## Selecting one of the crystals that contain phosphorus by its density

In this section, 13 crystals that contain phosphorus were searched for one with a density of 3.547 g/cm³ to within 0.200 g/cm³. The runs were made one after another with PBE in VASP.

The values of the mean atomic mass, known in advance for each candidate, are collected below.

```
candidate,structure,mean atomic mass (u)
AlIn4AsP4,Cm,69
ZnFePBr,Cm,58
Al4Ga2Sb4AsP,P3m1,70
GaP,Pa-3,50
Al3InAs2P2,P1,51
Sc3BePS4,P-43m,34
Ta2AsP,Imm2,117
CuSi2P3,P3m1,35
In6Sb3As2P,P3m1,103
Al3AsP2,Imm2,36
CeRuPO,P4/nmm,72
CoAgP4,P2_1/c,48
Al3Ga3SbP5,P3m1,47
```

Earlier results for crystals that contain phosphorus had shown that those with a higher mean atomic mass mostly had a higher density, and this guided the choice.

1. The first crystal calculated was Al4Ga2Sb4AsP. Its density came out at 4.253 g/cm³.
2. The result exceeded the target, and a candidate with a lower mean atomic mass was chosen, ZnFePBr at 58 u. This gave 5.142 g/cm³.
3. With ZnFePBr, the search moved away from the target, contrary to the rule of thumb. The mean atomic mass clearly did not account for everything, and the search continued. Since the result was too high, the search moved to CuSi2P3, a crystal with a lower mean atomic mass of 35 u. Its value was 3.211 g/cm³.
4. A linear estimate from the last two results placed the target near a mean atomic mass of 39 u. The closest remaining candidate was Al3AsP2, with 36 u, which gave 2.777 g/cm³.
5. Contrary to the rule of thumb, Al3AsP2 gave a value further from the target. The mean atomic mass was thus not the only factor, and the search continued. Since the result was too low, the search moved to Al3Ga3SbP5, a crystal with a higher mean atomic mass of 47 u. Its value was 3.520 g/cm³.

With this, the crystal in question had been found, and the search concluded.